## Screening crystals of space group Pm-3m that contain tin for a target Debye temperature

Among 17 crystals of space group Pm-3m that contain tin, a crystal is sought whose Debye temperature equals 451 K to within 10 K. Candidates are calculated one after the other with PET-OMAD-S in UPET. The mean atomic mass of each candidate is already known and is listed below.

| candidate | mean atomic mass (u) |
|---|---|
| Sn3PbSe4 | 109.90 |
| Sn4Sb3As | 114.38 |
| Sr3SnTe4 | 111.50 |
| Mg8Ge3Sn | 44.25 |
| Si4Ge3Sn | 56.12 |
| SnPb3Te4 | 156.34 |
| SnPb3Se4 | 132.02 |
| Sc3SnC | 53.12 |
| Si4GeSn3 | 67.64 |
| Sn4AsP3 | 80.34 |
| Mg8GeSn3 | 51.93 |
| Mg8Si3Sn | 33.12 |
| Sc3SnB | 52.88 |
| Sn4SbAs3 | 102.67 |
| Mg8SiSn3 | 48.22 |
| Sn4As3P | 91.32 |
| Cd3SnS4 | 73.02 |

The choice is guided by earlier results for crystals of space group Pm-3m that contain tin, in which those with a higher mean atomic mass mostly have a lower Debye temperature.

The first candidate is SnPb3Se4, whose Debye temperature comes out as 183 K. This is too low, so a crystal with a lower mean atomic mass is taken next: Mg8Ge3Sn, whose mean atomic mass is 44.25 u. It gives 363 K. As the value falls short of the target, the next candidate is chosen with a lower mean atomic mass. This is Mg8Si3Sn (33.12 u), which yields 444 K. This crystal is therefore the one sought, and the search ends.